There are 10 crystals of space group P4/nmm that contain nitrogen to choose from. We want one whose elastic constant C33 is 448.6 GPa, within 9.0 GPa, and we calculate one candidate at a time with PET-OMat-S in UPET. Before we begin, it helps to see what is known. Earlier calculations give the following volumes per atom for the candidates.

| candidate | volume per atom (Å³) |
|---|---|
| NbMoN | 12.7 |
| HfNbN | 14.2 |
| TaAlN | 13.4 |
| ScInN2 | 12.3 |
| TaSN | 12.9 |
| LaVBN | 14.2 |
| TaVN | 11.8 |
| CrWN | 10.7 |
| TaRuN | 12.2 |
| RuWN | 11.6 |

Earlier results for crystals of space group P4/nmm that contain nitrogen show that those with a larger volume per atom mostly have a lower elastic constant C33. We use this to guide the choice.

We begin with ScInN2. Its elastic constant C33 comes out as 268.1 GPa.

The result falls short of the target. So we look for a smaller volume per atom and take CrWN, with 10.7 Å³. Its result is 498.6 GPa.

That is too high, so next we pick a crystal with a larger volume per atom: RuWN, at 11.6 Å³. It gives 473.8 GPa.

Too high. To bring the value down, we move to a larger volume per atom. The next candidate is TaVN with 11.8 Å³, and it gives 444.5 GPa.

This crystal meets the target of 448.6 GPa. The search took four runs.